# Screening of crystals of space group R3m for a target minimum optical phonon frequency

Which of 13 crystals of space group R3m has a minimum optical phonon frequency of 112 cm⁻¹ within 3 cm⁻¹? To answer this, the minimum optical phonon frequency was calculated candidate by candidate using PET-OMat-S in UPET 0.3.1. Values of the bulk modulus from earlier calculations are collected below for all candidates.

```
candidate   bulk modulus (GPa)
HfTi3C3N                247.82
Co2NiPd2                183.76
Si2Ge3Sn2C               59.63
TiTaW5Mo                249.16
ScPb3B3                  46.24
Mg3Cd2TeS4               48.18
Mg4CdTeS4                47.70
ZnBe3Se3S                72.44
Ni3Ag4Rh                135.10
MgGeSeS                  54.68
CoCuPt2                 199.42
VTlC2                   113.65
InCuSe2                  49.58
```

Earlier results for crystals of space group R3m show that those with a higher bulk modulus mostly have a higher minimum optical phonon frequency. This trend guided the choice of candidates.

The search starts with Co2NiPd2, which gives 66 cm⁻¹.

Since the value falls short of the target, TiTaW5Mo was taken next because of its higher bulk modulus of 249.16 GPa. The result is 114 cm⁻¹.

This crystal meets the criterion, and the search stops here.